**Adjustment of biaxial strain in its plane to reach a prescribed film height for SnSeS (single layer)**

For SnSeS (single layer), the biaxial strain in its plane giving a film height of 3.11 Å within 0.01 Å is located with PBEsol calculations in VASP. Calculations can be carried out only at -2, -1, 0, +1 and +2 %.

The first run, at 0 %, gives 3.06 Å. The value is too low. To find which way to go, a run at -1 % is made, giving 3.09 Å. The linear estimate based on the last two runs is -1.7 %. Taking the nearest available setting, -2 %, yields 3.11 Å. The target of 3.11 Å is thus met within the tolerance, and the search is concluded after three runs.